**Minimum direct gap of BaTiO3 (cubic perovskite) and the shear strain between [001] and [110] required for a given value**

Which shear strain between [001] and [110] gives BaTiO3 (cubic perovskite) a minimum direct gap of 1.69 eV, to a tolerance of 0.01 eV? Runs with PBEsol in FLEUR MaX-R8.1 settle the question. All structures used here had first been relaxed with PBE. The available runs are limited to the settings 0, +1.12, +2.25 and +3.38 %.

Starting at 0 %, one obtains 1.85 eV. At the extreme setting used first, the value was too high. This leaves only the settings on one side to be tried. The run at +2.25 % gives 1.75 eV.

Drawing a straight line through the two latest results gives roughly +3.6 %. The run is made at +3.38 %, the nearest available, and returns 1.69 eV. That result lies within the tolerance, and the search is complete.